Which of the 12 crystals that contain lanthanum reaches a formation energy of -3.1676 eV/atom, within 0.0600 eV/atom, follows from calculations with HSE06 in the unnamed plane-wave code, run for one candidate at a time.

Earlier calculations provide the volume per atom of every candidate. The table shows these values.

| candidate | structure | volume per atom (Å³) |
|---|---|---|
| La2MgHfO6 | R-3 | 13.0 |
| LaWO4 | Cmmm | 14.3 |
| La2MnZnO6 | R-3 | 11.8 |
| Ba2LaTaO6 | R-3 | 16.1 |
| LaYV2O8 | I-4 | 12.6 |
| La2CdSiO6 | R-3 | 12.3 |
| La2BiO2 | I4/mmm | 23.6 |
| LaZnPO | P4/nmm | 18.2 |
| LaBiO4 | C2/c | 14.7 |
| La3InO | Pm-3m | 26.2 |
| La3Sb2S | P-3m1 | 31.4 |
| La2NiSe4 | I4/mmm | 24.8 |

Among crystals that contain lanthanum, a larger volume per atom mostly goes with a higher formation energy, according to earlier results. The search uses this to choose candidates. The first result, for La3Sb2S, is -1.7728 eV/atom. That is too high, so the next candidate has a smaller volume per atom: Ba2LaTaO6, with a volume per atom of 16.1 Å³. It gives -3.1927 eV/atom. With this match, the search concludes after two runs.